Our aim was to find a candidate among 11 crystals that contain palladium with a shear modulus within 3 GPa of 86 GPa. The calculations were done one crystal at a time in UPET with PET-OMat-S.

The table below lists the volume per atom of each candidate, taken from earlier calculations.

<table>
<tr><th>candidate</th><th>volume per atom (Å³)</th></tr>
<tr><td>Pd3Pt3Si2Ge (Pm)</td><td>15.0</td></tr>
<tr><td>MnFe2Ni7Pd2 (P4mm)</td><td>12.0</td></tr>
<tr><td>Co9Pd (Amm2)</td><td>11.3</td></tr>
<tr><td>Al2AgPdSn2 (P-6m2)</td><td>21.0</td></tr>
<tr><td>Fe2Co2Pd3 (I4mm)</td><td>13.2</td></tr>
<tr><td>PdRuSi (P-62m)</td><td>14.2</td></tr>
<tr><td>CoPd2RuSi8 (R-3m)</td><td>15.0</td></tr>
<tr><td>Pd5RuGe3 (Amm2)</td><td>15.4</td></tr>
<tr><td>Ta2Ni5Pd5 (Pmmm)</td><td>13.8</td></tr>
<tr><td>NiPdSi4 (R-3m)</td><td>14.8</td></tr>
<tr><td>Cd2Au3Pd2Si3 (P2/m)</td><td>18.0</td></tr>
</table>

Earlier results for crystals that contain palladium show that those with a larger volume per atom mostly have a lower shear modulus. We used this to guide which candidate to try. First we calculated PdRuSi: 53 GPa. This is too low, so next we tried a crystal with a smaller volume per atom: Co9Pd, whose volume per atom is 11.3 Å³. It gives 85 GPa. This crystal fits the target of 86 GPa, and the search ends after two runs.